This search addresses the thickness of a film with (0001) faces at which BeF2 (P3_121) attains a minimum direct gap of 7.975 eV (tolerance 0.006 eV), using GPAW 26.7.0 at the r2SCAN level. Runs could be performed at 7, 8.7, 10.4 and 12.2 Å only.

The search is started at 10.4 Å, where 8.007 eV is obtained. Being too high, this value is followed by a second run at 12.2 Å, which is needed to determine the direction of change and gives 7.971 eV. With this value, the target of 7.975 eV is reached within the tolerance after two runs, and the search was stopped.